Which biaxial strain in the (001) plane gives ZnHgSeS (Pmm2) a minimum direct gap of 0.44 eV, within 0.01 eV? Calculations with r2SCAN in VASP settle this. Only -3, -1.5, 0, +1.5 and +3 % are available as settings for the runs.

Our first run uses -1.5 % and returns 0.47 eV.
The value is too high. With only one run we cannot tell the direction, so a second run at 0 % follows and gives 0.50 eV.
The linear estimate from the last two runs points to about -3.0 %, so we run the nearest setting, -3 %, and get 0.44 eV.
That is close enough to the target of 0.44 eV, and the search ends.